At which biaxial strain in its plane does the mean nearest-neighbour distance of GeP (single layer) reach 2.366 Å, within 0.002 Å? To answer this, we ran PET-OMat-S calculations in UPET. Runs exist for -2.4, -1.2, 0, +1.2 and +2.4 % and for no other settings.

At +1.2 %, the first result is 2.374 Å. The value so far is too high. Since stretching a crystal usually moves its atoms apart, the next setting to try is −1.2 %, which gives 2.355 Å. Drawing a straight line through the last two results puts the target near +0.2 %. The nearest setting we can use is 0 %, with a result of 2.365 Å. That is within the tolerance, so the search stops here.